This search looks for the strain along [0001] under uniaxial stress that brings the density of TaVC2 (R-3m) to 10.40 g/cm³ (tolerance 0.01 g/cm³). Calculations use PET-OMat-S in UPET. The available settings are limited to 0, +0.75, +1.5 and +2.25 %, and the answer must be sought among these.

We started at 0 % and got 10.43 g/cm³. The value so far is too high. Since stretching a crystal usually lowers its density, the next run uses +1.5 %, which gives 10.35 g/cm³. From a straight line through the two latest results, the target should be near +0.56 %. At +0.75 %, the closest option, the result is 10.39 g/cm³. This falls within the tolerance of the target, and the search ends after three runs.

To keep track, the runs just described are listed here in the order they were made.

| strain (%) | density (g/cm³) |
|---|---|
| 0 | 10.43 |
| 1.5 | 10.35 |
| 0.75 | 10.39 |